## Search over biaxial strain in the (010) plane for a chosen effective hole mass in WMo3Se8 (Pmm2)

This section records a search for the biaxial strain in the (010) plane that brings the effective hole mass of WMo3Se8 (Pmm2) to 0.990 mₑ, with a tolerance of 0.010 mₑ. All runs use PBE+D3(BJ) in VASP. Calculations are available only at the following settings: -1.5, -0.75, 0, +0.75 and +1.5 %.

The first setting tried is +1.5 %, and the value there is 0.817 mₑ. With the first value too low at an end of the available range, all remaining settings lie on one side of it. Next comes +0.75 %, at which the result is 0.858 mₑ.

The last two runs, joined by a straight line, point to about -1.66 %. The nearest setting that can be used is -1.5 %, giving 1.022 mₑ. A straight line through the last two runs reaches the target at about -1.06 %. The nearest available setting is -0.75 %, which gives 0.959 mₑ. Between the adjacent settings -1.5 % and -0.75 % the result passes through the target of 0.990 mₑ, but neither value is within the tolerance, so no setting is found. Of the two, -0.75 % comes closest, at 0.959 mₑ. By linear interpolation the target corresponds to approximately -1.12 %.